## Which of the carbon-doped crystals has the change in volume per atom we are after?

The task is to find, among 9 carbon-doped crystals, a crystal whose change in volume per atom is -3.77 % within 0.20 %. We use PBE in GPAW and calculate one candidate after the other.

Earlier calculations give the distance to the site's neighbours of each candidate, listed in the table below.

| candidate | crystal structure | defect | mean distance to neighbours (Å) |
|---|---|---|---|
| Si3Ge | Imm2 | C-doped, cell of 32 atoms | 2.0559 |
| BAs | zinc blende | C-doped, cell of 54 atoms | 2.0886 |
| Pb2TeS | R-3m | C-doped, −1.5% biaxial strain in the (0001) plane, cell of 28 atoms | 2.6910 |
| Si5GeN8 | Pm | C-doped, cell of 42 atoms | 1.8367 |
| Ge | diamond | C-doped, cell of 32 atoms | 2.1115 |
| Si2Ge | Cm | C-doped, cell of 36 atoms | 2.0231 |
| GeS | R3m | C-doped, −3% biaxial strain in the (0001) plane, cell of 32 atoms | 1.7454 |
| GaBAs2 | P-4m2 | C-doped, cell of 32 atoms | 2.1735 |
| Si3N4 | I-43d | C-doped, cell of 28 atoms | 1.8341 |

For carbon-doped crystals, a larger distance to the site's neighbours mostly goes with a smaller change in volume per atom, according to earlier results. This helps us decide which candidate to try.

First we calculate C-doped GeS and obtain 1.04 %.

Since we are above the target, we move to a larger distance to the site's neighbours and try C-doped Ge, with a distance to the site's neighbours of 2.1115 Å. This gives -3.83 %.

That is close enough to the target of -3.77 %, so the search ends with this crystal after two runs.